Which of 9 crystals with the half-Heusler structure has an elastic constant C12 of 76 GPa, within 3 GPa? The elastic constant C12 is calculated for one candidate at a time with PBEsol in VASP.

Values of the mean nearest-neighbour distance are already available for all candidates from earlier calculations and are summarized in the following table.

| candidate | mean nearest-neighbour distance (Å) |
|---|---|
| TaInPt | 2.681 |
| ScAgSn | 2.782 |
| YGaPb | 2.955 |
| ZrNF | 2.231 |
| TaGaPt | 2.595 |
| TaTlPt | 2.703 |
| MgPtSb | 2.716 |
| HfRhBi | 2.743 |
| YPdSn | 2.837 |

For crystals with the half-Heusler structure, earlier results indicate that the elastic constant C12 is mostly lower when the mean nearest-neighbour distance is larger. The search makes use of this.

1. We start with YGaPb, which gives 44 GPa.
2. With the result below the target, we continue with ScAgSn, whose mean nearest-neighbour distance is smaller at 2.782 Å. It gives 69 GPa.
3. A straight line through the last two results puts the target at a mean nearest-neighbour distance of about 2.734 Å. Of the crystals left, HfRhBi comes nearest, with 2.743 Å, and gives 103 GPa.

For the wanted crystal, the guiding rule and the computed results point to a mean nearest-neighbour distance in the range from 2.743 Å to 2.782 Å. None of the candidates not yet tried lies within that range, and so the search stops after the three runs. The nearest value we obtained was 69 GPa, for ScAgSn.